# Search among crystals that contain selenium for a target band gap

Among 14 crystals that contain selenium, one with a band gap of 2.385 eV, within 0.050 eV, was sought. Each candidate was calculated in turn with WC in GPAW 26.7.0. Relaxed structures were taken from prior HSE06 calculations.

Known values of mean atomic mass for the candidates are listed below.

```
candidate           mean atomic mass (u)
MgSe (P4_2/mnm)                    51.64
Cd4Te3Se (Cm)                     113.93
Cd6SeS5 (P-62m)                    76.14
Ga2Te2Se (Cc)                      94.72
SnPbTeSe (Pc)                     133.12
Al2Ag2TeSe3 (C2)                   79.28
Pb4TeSeS2 (P2/m)                  137.44
Al2CuAuSe4 (I-4)                   78.80
Cd4TeSeS2 (Cm)                     90.04
Pb2SeS (R-3m)                     131.36
Pb8Te3SeS4 (Pm)                   140.48
Pb8TeSe3S4 (Pm)                   134.40
Ga2TeSe2 (P1)                      85.00
Mg2ZnCdSe4 (I-42m)                 67.79
```

The choice of the next candidate was guided by earlier results for crystals that contain selenium: in these, a higher mean atomic mass was mostly found together with a smaller band gap.

The first calculation, for Cd4TeSeS2, gave a band gap of 0.293 eV.

This was too low, so a crystal with a lower mean atomic mass came next: MgSe, with a mean atomic mass of 51.64 u. It gave 2.393 eV.

This crystal met the target of 2.385 eV and was therefore the one sought.